### Selecting a crystal from crystals of space group P-6m2 that contain tin by its elastic constant C44

Among 11 crystals of space group P-6m2 that contain tin, I look for one whose elastic constant C44 is 30 GPa within 2 GPa. Each candidate gets its own MACE-MPA-0 calculation in MACE 0.3.16.

Earlier calculations provide the mean nearest-neighbour distance for all candidates, as follows.

| candidate | mean nearest-neighbour distance (Å) |
|---|---|
| TbSnAs | 2.945 |
| MgInAu2Sn | 2.813 |
| Cr3Fe3Sn2 | 2.424 |
| AuPd2Sn | 2.745 |
| InCu6Sn | 2.637 |
| InAg6Sn | 2.978 |
| Cu3Ag3Sn2 | 2.812 |
| Sc2CoSnO6 | 2.029 |
| Fe3W3Sn2 | 2.602 |
| MgSnN2 | 2.154 |
| InAu6Sn | 2.921 |

In earlier results for crystals of space group P-6m2 that contain tin, the elastic constant C44 mostly went down when the mean nearest-neighbour distance went up. This guides the search.

1. I start with MgSnN2, which gives 96 GPa.
2. That is too high, so I take a crystal with a larger mean nearest-neighbour distance next: InAg6Sn, whose mean nearest-neighbour distance is 2.978 Å. It gives 20 GPa.
3. A linear estimate from the last two results gives a mean nearest-neighbour distance of roughly 2.870 Å. The closest remaining candidate is InAu6Sn (2.921 Å), which yields 7 GPa.
4. The result for InAu6Sn moved away from the target, against the rule of thumb, so the mean nearest-neighbour distance is not all that counts. I continue the search. Because the result is too low, we choose Fe3W3Sn2, whose mean nearest-neighbour distance of 2.602 Å is smaller. Its result is 29 GPa.

This crystal meets the target, and I end the search.